At which pressure does the volume per atom of SrTiO3 (cubic perovskite) reach 10.7 Å³, within 0.1 Å³? Calculations with PET-OMAD-S in UPET 0.3.1 answer the question. Calculations are available only at 0, 5, 10 and 20 GPa.

At 0 GPa, the first calculation gives 11.8 Å³.

So far the value is too high. It is known that pressure lowers the volume per atom, and this points to 5 GPa as the next setting. The calculation there gives 11.5 Å³.

Drawing a straight line through the last two results puts the target near 18.3 GPa. The run is made at 20 GPa, the nearest available setting, and gives 10.7 Å³.

The result is within the tolerance, and with that the search is complete after three runs.